Tuning the band gap of AlB7N8 (Cm) by pressure

At which pressure does the band gap of AlB7N8 (Cm) reach 3.430 eV, within 0.008 eV? We answer this with HSE06@PBE calculations in GPAW 26.7.0. The geometries were taken from an earlier relaxation with PBE+D3(BJ). We can only run the calculations at 0, 1, 2 and 4 GPa.

We start at 4 GPa and get 3.323 eV. The value from the first run, made at the extreme setting, is too low. With only one direction left, we take 2 GPa next. The result is 3.381 eV. A straight line through the last two runs reaches the target at about 0.3 GPa. The nearest available setting is 0 GPa, which gives 3.478 eV. The linear estimate from the last two runs puts the target near 1.0 GPa. We run at 1 GPa, the closest setting available, and get 3.430 eV. This meets the target of 3.430 eV within the tolerance. The search is complete.